Which of 9 point defects in crystals that contain mercury has a change in volume per atom of -1.494 %, within 0.100 %? The change in volume per atom is calculated for one candidate at a time, with PET-OMAD-S+D3(BJ) in UPET.

Listed below, for each candidate, is the distance to the site's neighbours as obtained in earlier calculations.

| candidate | crystal structure | defect | mean distance to neighbours (Å) |
|---|---|---|---|
| Hg2TeSe | R3m | Cu-doped, cell of 28 atoms | 2.42 |
| Cd4Hg2SeS5 | Cm | Cl-doped, cell of 36 atoms | 2.75 |
| ZnCd2HgSe3S | Pm | Sb-doped, cell of 32 atoms | 2.65 |
| Cd2Hg4Te3S3 | P3m1 | 25% Ga | 2.48 |
| MgCdHg2Se4 | Pmm2 | Bi-doped, cell of 32 atoms | 2.76 |
| Zn3Hg2S5 | R3m | P-doped, cell of 30 atoms | 2.29 |
| Hg3Bi2S2Cl8 | C2/m | 25% Pb | 2.88 |
| Hg4Te3S | P-43m | Cl-doped, cell of 32 atoms | 2.88 |
| CdHgS2 | Pna2_1 | Cu-doped, cell of 32 atoms | 2.25 |

A trend known from earlier results for point defects in crystals that contain mercury was used: a larger distance to the site's neighbours mostly goes with a larger change in volume per atom.

1. First, Cu-doped Hg2TeSe is calculated, giving a change in volume per atom of -3.187 %.
2. With the result too low, Sb-doped ZnCd2HgSe3S is taken next, as its distance to the site's neighbours of 2.65 Å is larger. It gives 0.914 %.
3. A straight line through the last two results puts the target at a distance to the site's neighbours of about 2.51 Å. Of the remaining candidates, Cd2Hg4Te3S3 with 25% Ga comes closest with 2.48 Å, and it gives -1.471 %.

The target -1.494 % is thereby met, so this crystal was taken as the one looked for.